SevenNet-l3i5 calculations in SevenNet 0.13.0 are run one candidate at a time to find which of 13 crystals of space group Immm has a transverse speed of sound of 2.53 km/s, within 0.10 km/s. Each candidate's mean nearest-neighbour distance, known from earlier calculations, is given in the following table.

| candidate | mean nearest-neighbour distance (Å) |
|---|---|
| Y3Sb2As | 3.003 |
| Ti2SiGeO8 | 1.858 |
| Zr2ZnNiGe2 | 2.608 |
| Mg5Zn2O7 | 2.131 |
| Hf3V2N5 | 2.164 |
| Al6NiRh2Ru3 | 2.574 |
| CoMo3 | 2.653 |
| Co2Ni3Si10 | 2.320 |
| Sr2PdSe3 | 2.701 |
| CaHf4Zn2SnO12 | 2.116 |
| TaNbB4 | 2.014 |
| Ti2NbWO8 | 1.998 |
| RuSi3O8 | 1.810 |

Guiding the choice here is a trend from earlier results for crystals of space group Immm, in which a larger mean nearest-neighbour distance mostly comes with a lower transverse speed of sound.

The first candidate is CaHf4Zn2SnO12, with a transverse speed of sound of 3.11 km/s. Too high. Next comes Co2Ni3Si10, whose mean nearest-neighbour distance is larger at 2.320 Å, and it gives 2.54 km/s. This matches the target of 2.53 km/s within the tolerance, and after two runs the crystal sought has been found.